Problem: which of 12 crystals that contain gallium has a lattice thermal conductivity at 300 K of 42 W/(m K), within 4 W/(m K)? The lattice thermal conductivity at 300 K is calculated with PBEsol in VASP, one candidate at a time. Known Debye temperatures of the candidates, from earlier calculations, are listed below.

| candidate | structure | elastic Debye temperature (K) |
|---|---|---|
| Ga3As2P | I-4m2 | 361.6 |
| AlGa2AsP2 | I-4m2 | 412.1 |
| GaAlP2 | I-42d | 471.9 |
| AlGa2InP4 | I-42m | 402.8 |
| ScAl2GaN4 | P-42m | 643.8 |
| Ga3InP4 | I-42m | 389.4 |
| GaB3P4 | P-43m | 783.5 |
| GaIn3Cd2O8 | R-3m | 374.3 |
| Ga2InBi2As | I-4m2 | 177.7 |
| Al2GaN3 | P3m1 | 776.4 |
| MgGaInO4 | Imma | 510.6 |
| GaAgTe2 | I-42d | 186.8 |

Earlier results for crystals that contain gallium show that those with a higher Debye temperature mostly have a higher lattice thermal conductivity at 300 K. This guides the choice of the next candidate.

For AlGa2InP4, the first candidate, the calculation gives 36 W/(m K). That is too low, so a crystal with a higher Debye temperature comes next: AlGa2AsP2, with a Debye temperature of 412.1 K. It gives 28 W/(m K). This is a step in the wrong direction: AlGa2AsP2 does not follow the rule of thumb, showing that Debye temperature is not the only factor. The search continues. Since the value is too low, the search moves to a higher Debye temperature. The choice is GaAlP2 (471.9 K), which gives 40 W/(m K). Here the crystal meets the target of 42 W/(m K), and no further candidates need checking.